At which pressure does the maximum atomic spin moment of Cs2MnAuCl6 (P-3m1) reach 3.833 μB, within 0.010 μB? I answered this with PBE calculations in Quantum ESPRESSO. I have 0, 2, 4, 6 and 8 GPa to choose from when setting up runs, and nothing in between.

The first run, at 0 GPa, gives 4.048 μB. Since the starting setting was already an extreme one and the result was too high, I could only move in one direction. The next run, with 4 GPa, gives 3.935 μB.

Drawing a straight line through the last two results puts the target near 7.6 GPa. So next is 8 GPa, giving 3.834 μB. The target of 3.833 μB is met within the tolerance, and the search stops.